Target: a maximum zone-centre phonon frequency without LO shift of 163.75 cm⁻¹, with a tolerance of 20.00 cm⁻¹, from a pool of 15 crystals that contain copper. We calculate candidates one by one with PBEsol in the unnamed plane-wave code. The table shows the mean nearest-neighbour distance of every candidate, taken from earlier calculations.

| candidate | structure | mean nearest-neighbour distance (Å) |
|---|---|---|
| InCu3O2 | R-3m | 1.936 |
| Cu3SbSe4 | I-42m | 2.405 |
| InCuAu2 | P4/mmm | 2.836 |
| AlCoCuRu | P4mm | 2.475 |
| CuScO2 | P6_3/mmc | 1.885 |
| NbCu | NiAs type | 2.454 |
| Cu6TeSeS4 | P3m1 | 2.245 |
| CoCuSi2 | Pmc2_1 | 2.276 |
| CuSi2P3 | Imm2 | 2.228 |
| AlInCu2O4 | P-3m1 | 1.889 |
| Al3CoCu | P3m1 | 2.409 |
| NbAlCuRh | P4mm | 2.590 |
| GaNiCu | P3m1 | 2.459 |
| In2CuAu3 | P4mm | 2.766 |
| Al2CuIr | Heusler | 2.583 |

For crystals that contain copper, earlier results point to a pattern: when the mean nearest-neighbour distance is larger, the maximum zone-centre phonon frequency without LO shift is mostly lower. We choose candidates with that in mind. Starting with NbCu, we get 337.49 cm⁻¹. That is too high, so the next pick has a larger mean nearest-neighbour distance: In2CuAu3, at 2.766 Å. It gives 172.07 cm⁻¹. That matches the target 163.75 cm⁻¹ within the tolerance, so this is the crystal we wanted.